Band gap of Al2GaInO6 (R3) as a function of biaxial strain in the (10-10) plane

Which biaxial strain in the (10-10) plane gives Al2GaInO6 (R3) a band gap of 5.21 eV, within 0.01 eV? Runs with HSE06@PBE in GPAW settle it. All geometries come from an earlier relaxation with PBEsol. Runs are possible only at the following settings: -3.6, -2.4, -1.2 and 0 %.

A run at 0 % yields 4.98 eV. Starting at the extreme setting left a value that is too low. Every remaining setting lies on one side. The next run uses −1.2 % and gives 5.09 eV. A linear estimate from the last two runs puts the target near −2.5 %. The closest setting, −2.4 %, gives 5.18 eV. The last step moved toward the target but fell short. A run further on, at −3.6 %, gives 5.21 eV. That result is close enough to 5.21 eV. The search stops after four runs.